### Which of the crystals that contain mercury has the band gap I want?

The aim is a crystal with a band gap of 1.30 eV, within 0.03 eV, chosen from 9 crystals that contain mercury. Candidates are calculated one by one with M06-SX in VASP. For the structures I relied on a prior relaxation with HSE06, a separate method from the one behind these numbers.

The table below lists the mean atomic mass of each candidate, which is already known.

```
candidate,mean atomic mass (u)
Ag2HgSiTeSe2O (Cm),93
AlAgHg2S4 (I-42m),83
Ag2HgSiTe3O (Cm),105
HgPb5Se2S4 (P-6m2),127
Ag2HgSiTe2SeO (Cm),99
AlAuHg2S4 (I-42m),94
Ag2HgSiSe3O (Cm),87
NaAlHg2S4 (I-42m),72
Cd5HgSe2S4 (P3m1),87
```

Within crystals that contain mercury, earlier results point to a trend: the mean atomic mass and the band gap mostly move in opposite directions. I choose the next candidate with this in mind.

The first candidate is Ag2HgSiTeSe2O. It gives 1.11 eV.

That is too low, so I turn to a crystal with a lower mean atomic mass: Ag2HgSiSe3O, at 87 u. It gives 1.28 eV.

The result lies within the tolerance of the target, which makes this the crystal I wanted.